Matching a target band gap among crystals that contain zirconium

The search covers 10 crystals that contain zirconium. The goal is a band gap of 2.435 eV, within 0.100 eV. Each candidate is calculated in turn with PBE in GPAW 26.7.0. The crystal structures used here were relaxed beforehand with LDA. Known beforehand is the mean atomic mass of every candidate:

```
candidate    structure  mean atomic mass (u)
ZrTi2Pb3O9      P4/mmm                 63.50
Mg3Zr3Tl2         Amm2                 94.42
Sr2ZrPbO6       P4/mmm                 56.97
Ca2ZrPbO6       P4/mmm                 47.46
ZrTiPb2S2O4       I4mm                 68.16
ZrGeO4           I-4m2                 37.98
ZrTiCd2S2O4       I4mm                 49.20
Ba2ZrTiO6         P4mm                 50.97
Ba2ZrPbO6       P4/mmm                 66.91
BaSrZr2O6         Pmm2                 50.34
```

For crystals that contain zirconium, earlier results link mean atomic mass and band gap. A higher mean atomic mass usually comes with a smaller band gap. The next candidate is chosen on this basis.

The search starts with ZrTiPb2S2O4, whose band gap is 1.267 eV.

Since this falls short of the target, the search moves to a lower mean atomic mass. Ba2ZrTiO6 has 50.97 u and gives 2.506 eV.

This crystal meets the target of 2.435 eV. The search stops here.